## Finding the strain along [100] under uniaxial stress that gives InAlN2 (P-4m2) a chosen volume per atom

At which strain along [100] under uniaxial stress does the volume per atom of InAlN2 (P-4m2) come to 13.245 Å³, within 0.009 Å³? The following runs with PET-OMat-S in UPET 0.3.1 settle this. In this workflow the setting can take the values 0, +1, +2 and +3 % and nothing in between.

A first run at 0 % yields 13.118 Å³.

The next run uses +1 %. It was chosen because the value so far is too low and because stretching a crystal usually gives it more volume. The result is 13.179 Å³.

A straight line through the last two runs reaches the target at about +2.1 %. The nearest setting available is +2 %, which gives 13.240 Å³.

With that, the target is reached within the tolerance and the workflow stops.